### Data on Ge (P6_3/mmc): maximum zone-centre phonon frequency without LO shift versus biaxial strain in the (0001) plane

Calculations with Tersoff in LAMMPS were used to determine at which biaxial strain in the (0001) plane the maximum zone-centre phonon frequency without LO shift of Ge (P6_3/mmc) comes to 317 cm⁻¹, within 1 cm⁻¹. Runs are available at 0, +1.2, +2.4 and +3.6 % and at no other settings, which means the setting in question can only be one of these.

At +2.4 %, the first value obtained is 322 cm⁻¹. Since the value is too high and one run cannot indicate the direction, a second calculation is carried out at +3.6 %, with a result of 317 cm⁻¹. This satisfies the tolerance, and the search is complete.